Calculations with PET-OMAD-S in UPET 0.3.1 locate the share of Rb replaced by Ag at which the lattice parameter a of RbCl (rock salt) comes to 6.52 Å, accepting a deviation of 0.05 Å. We compute this quantity only at 0, 25, 50, 75 and 100 %.

The first run, at 75 %, gives 5.73 Å.

The value falls short of the target. Since one run does not reveal the direction, we calculate a second point at 100 % and obtain 5.45 Å.

From a linear estimate, the target lies at about 4 %. The nearest setting we can use is 0 %, and it yields 6.54 Å.

With this value inside the tolerance around the target of 6.52 Å, the search concludes.

We summarize all of these runs below, in the order in which they were made.

| share replaced (%) | a (Å) |
|---|---|
| 75 | 5.73 |
| 100 | 5.45 |
| 0 | 6.54 |